Which of 8 crystals that contain phosphorus has a formation energy of -1.09 eV/atom, within 0.04 eV/atom? The formation energy is calculated for one candidate at a time with LDA in SIESTA 5.4.2. For each candidate, the volume per atom is already known from previous calculations. The table below shows these values.

```
candidate         volume per atom (Å³)
SiPbP2 (P3m1)                     25.2
GePbP2 (P3m1)                     26.5
B4PN3 (P3m1)                       7.0
CaMg2BiP (P3m1)                   24.4
SnPbP2 (P3m1)                     29.5
CsNa2P (Heusler)                  25.3
In5AsP4 (R3m)                     25.5
Ga2InP3 (Cm)                      21.6
```

The choice is guided by a trend seen in earlier results for crystals that contain phosphorus. In these, the formation energy is mostly higher where the volume per atom is larger.

A first calculation for GePbP2 gives a formation energy of 0.19 eV/atom. The next candidate, B4PN3, has a smaller volume per atom of 7.0 Å³, since the last result was too high. It gives -1.08 eV/atom. This value is close enough to the target of -1.09 eV/atom. The search among the crystals ends here.